Candidates are calculated one after another until one has a formation energy of 0.36 eV/atom, within 0.06 eV/atom. The pool holds 8 crystals that contain calcium. The method is HSE06 in the unnamed code.

The volume per atom of every candidate is known from earlier calculations. It is listed below.

```
candidate             volume per atom (Å³)
CaTiS3 (I4/mcm)                       20.0
Ca2Ti2SO5 (Fmm2)                      14.0
Ca2C (antifluorite)                   20.5
Ca2Ti2S3O3 (Fmm2)                     16.0
Ca2Ti2S5O (Fmm2)                      18.5
CaZrAl2O6 (R32)                        9.8
Ba2CaTi4PbO12 (Fmm2)                  12.5
CaTiO3 (I4/mcm)                       11.1
```

The choice of candidate follows a rule for crystals that contain calcium. In earlier results, a larger volume per atom mostly came with a higher formation energy.

First, Ca2Ti2SO5 is calculated. It gives -3.00 eV/atom.

The value is too low. The search moves to a larger volume per atom. For Ca2C, with 20.5 Å³, the result is 0.36 eV/atom.

With this result the search is complete after two runs. This crystal is the answer.